# Maximum zone-centre phonon frequency without LO shift of crystals of four elements: search for a set value

Of 14 crystals of four elements, one with a maximum zone-centre phonon frequency without LO shift of 137.83 cm⁻¹, within 30.00 cm⁻¹, is sought. Each candidate is calculated in turn with MACE-MPA-0+D3(BJ) in MACE 0.3.16.

Earlier calculations give the following values of mean nearest-neighbour distance for the candidates.

| candidate | structure | mean nearest-neighbour distance (Å) |
|---|---|---|
| Ba2CaTi3O9 | Cmmm | 2.13 |
| ZnHgSnTe3 | Cm | 2.75 |
| Mg3Zn2CdTe6 | P3m1 | 2.73 |
| K3TaSb2O9 | P-3m1 | 2.16 |
| In4SbAsP2 | P-42m | 2.62 |
| LiInP2O6 | C2 | 1.69 |
| MgZn3CdO5 | R3m | 2.00 |
| Li2TaAsO6 | R3 | 1.91 |
| SrHfAl2O6 | I-42m | 1.98 |
| BaSrAs4O12 | P2/m | 1.94 |
| Ca2TaGaN4 | P4mm | 2.02 |
| Al4Ga4PN7 | Cm | 1.93 |
| In3BiTe5Se | Cm | 2.91 |
| Ba2ScTaO6 | Pmm2 | 2.17 |

Earlier results for crystals of four elements show that those with a larger mean nearest-neighbour distance mostly have a lower maximum zone-centre phonon frequency without LO shift. This guides the choice among the candidates. Starting with Li2TaAsO6, the maximum zone-centre phonon frequency without LO shift comes out as 751.81 cm⁻¹. Too high, so a crystal with a larger mean nearest-neighbour distance is next: Mg3Zn2CdTe6, with mean nearest-neighbour distance 2.73 Å. It gives 270.64 cm⁻¹. Too high. Next candidate, larger in mean nearest-neighbour distance: In3BiTe5Se (2.91 Å), with 143.80 cm⁻¹. This meets the target of 137.83 cm⁻¹, so the search ends with this crystal.